At what pressure does the lattice parameter a of InNi2 (P6_3/mmc) reach 4.2646 Å, within 0.0030 Å? This is determined by calculations with PBE in VASP 6.6.1. The available settings are limited to 0, 2, 4 and 6 GPa, and no runs can be made at other values.

A first run is made at 4 GPa. It gives 4.2818 Å.

As pressure usually shortens the lattice parameters, and the present result is too high, the setting 6 GPa lies on the appropriate side. Its run gives 4.2650 Å. The target is 4.2646 Å, and this result falls within the tolerance. The search ends after two runs.